We search 13 crystals that contain lithium for a formation energy of -1.47 eV/atom, allowing a tolerance of 0.05 eV/atom. Each candidate is treated individually with SIESTA at the PBEsol level. For each candidate, the mean nearest-neighbour distance has been determined in earlier calculations. These values are collected below.

| candidate | structure | mean nearest-neighbour distance (Å) |
|---|---|---|
| Li3As | P6_3/mmc | 2.5505 |
| Na2LiSc3N3Cl3 | Cm | 2.3290 |
| Na5Li3O4 | P-43m | 2.2583 |
| Li3Au5 | P3m1 | 2.7190 |
| LiBiO3 | R3c | 2.0495 |
| LiTiPt2 | Heusler | 2.6338 |
| Li6SeC | P-6m2 | 2.1993 |
| Li6In5Cd | P3m1 | 2.8672 |
| LiNiO2 | Imma | 1.9408 |
| NaLi2Rh3O6 | C2/m | 2.0855 |
| Li2MgSn | Heusler | 2.8735 |
| Li3La | Fm-3m | 3.2109 |
| SrLiSn | P6_3/mmc | 3.0882 |

Earlier results for crystals that contain lithium show that those with a larger mean nearest-neighbour distance mostly also have a higher formation energy. This tendency guides the choice of candidates.

The initial candidate, LiTiPt2, returns a formation energy of -0.82 eV/atom.

This result is too high, so a crystal with a smaller mean nearest-neighbour distance is chosen next: Na5Li3O4, with a mean nearest-neighbour distance of 2.2583 Å. It gives -1.48 eV/atom.

With this result, the desired crystal has been found after two runs in total.